**Worked example: choosing from crystals of space group C2 by density**

Worked exercise: from a list of 11 crystals of space group C2, identify one with a density of 6.79 g/cm³, give or take 0.20 g/cm³. The calculations use PBEsol in the unnamed code and are done one by one.

We start from the following table, which gives the known mean atomic mass of each candidate.

| candidate | mean atomic mass (u) |
|---|---|
| SiGeO4 | 27 |
| Na4TiSnO6 | 30 |
| Cd2AsP3 | 65 |
| TaNb3P4 | 73 |
| AlGa3In2As6 | 76 |
| AlGaCu2Te2Se2 | 80 |
| Ti4Ni5SiGe2 | 55 |
| LuScSi2O7 | 35 |
| Mg6TeS5 | 36 |
| Si3SnO8 | 28 |
| Ge5Sn2Pb3 | 122 |

In earlier results for crystals of space group C2, those with a higher mean atomic mass have mostly had a higher density, so we choose candidates with this in mind.

Take AlGa3In2As6 first. Its calculated density is 5.18 g/cm³. The target has not been reached, and so the next choice is Ge5Sn2Pb3, with a higher mean atomic mass (122 u). This gives 6.68 g/cm³. This is the crystal that meets the target of 6.79 g/cm³, and we stop after two runs.